### The biaxial strain in the (001) plane required for a target volume per atom of BAs (zinc blende)

The task is to find the biaxial strain in the (001) plane at which BAs (zinc blende) has a volume per atom of 14.069 Å³, within 0.020 Å³, using PBE in VASP 6.6.1. Calculations are available only at the following settings: -0.5, 0, +0.5 and +1 %.

The search begins at 0 %, with a result of 13.967 Å³. The result is too low, and because stretching a crystal usually gives it more volume, the next setting is +0.5 %. It yields 14.073 Å³. With this value inside the tolerance, the search is complete after two runs.